Setting pressure for a target entropy at 298 K in Hf (hcp)

This entry seeks the pressure at which Hf (hcp) has an entropy at 298 K of 44.77 J/(K·mol of atoms). A deviation of 0.07 J/(K·mol of atoms) is accepted. The runs use PBEsol in VASP. Each run must use one of the settings 0, 1.5, 3, 4.5 and 6 GPa.

Run one is at 0 GPa. It gives 44.96 J/(K·mol of atoms).

The first setting tried was the outermost one available. The value it produced was too high. Only one direction is left open. The next run uses 3 GPa and returns 44.27 J/(K·mol of atoms).

Drawing a straight line through the last two results gives about 0.8 GPa. The closest setting available is 1.5 GPa. It yields 44.60 J/(K·mol of atoms).

The settings 0 GPa and 1.5 GPa are neighbours among those available. The target of 44.77 J/(K·mol of atoms) lies between their results. Neither result is within the tolerance. The closer of the two is 1.5 GPa, with 44.60 J/(K·mol of atoms). A straight line between the two results reaches the target at about 0.8 GPa.